We ask which of 13 crystals that contain potassium has a formation energy of −2.54 eV/atom, within 0.10 eV/atom. We compute the formation energy for one candidate at a time with PBE in the unnamed code.

The following table gives the known mean atomic mass for all candidates.

| candidate | structure | mean atomic mass (u) |
|---|---|---|
| K2Cd2I3Cl3 | P-4m2 | 79.01 |
| RbKHo2S4 | C2/m | 72.83 |
| KTaAl2O6 | P4mm | 37.00 |
| K4ZnSbAs | R3m | 59.78 |
| KLiTa2O6 | R32 | 50.39 |
| KCr2As2 | I4/mmm | 58.59 |
| KNaInHg | P4/nmm | 94.37 |
| KPd2As2 | P4/mmm | 80.36 |
| Cs7K5In2As6 | Pm | 90.25 |
| K2Na2GeSe4 | Fddd | 56.97 |
| KNaH2S2 | Pm | 21.37 |
| KScZr2O6 | P4/mmm | 36.25 |
| KLaNb2O6 | P4/mmm | 45.98 |

The choice of candidates follows a trend in earlier results for crystals that contain potassium. There, a higher mean atomic mass mostly comes with a higher formation energy. We compute K2Cd2I3Cl3 first and obtain −1.20 eV/atom. The value lies above the target, so we move to a lower mean atomic mass. KLaNb2O6 has 45.98 u and gives −2.73 eV/atom. The last two results define a straight line. It meets the target at a mean atomic mass of roughly 50.08 u. We take KLiTa2O6 (50.39 u), the nearest candidate left, and obtain −2.61 eV/atom. The search is complete after three runs, as this crystal meets the target within the tolerance.